We searched for the biaxial strain in the (001) plane that brought the band gap of Li2TaNbO6 (I4mm) to 1.87 eV, to within 0.01 eV, using PBE calculations in PySCF 2.15.1. The structures used here had first been relaxed with PBEsol. Only a fixed set of settings was available for the simulations: -0.75, 0, +0.75 and +1.5 %.

The first run, at 0 %, gave 1.95 eV.

The first value was too high. Without knowing which way to move, we ran a second calculation at +1.5 %, which gave 1.79 eV.

Fitting a straight line to the last two runs gave an estimate of about +0.75 %. The closest available setting was +0.75 %, and it yielded 1.86 eV.

The value was within the tolerance of the target, which ended the search after three runs.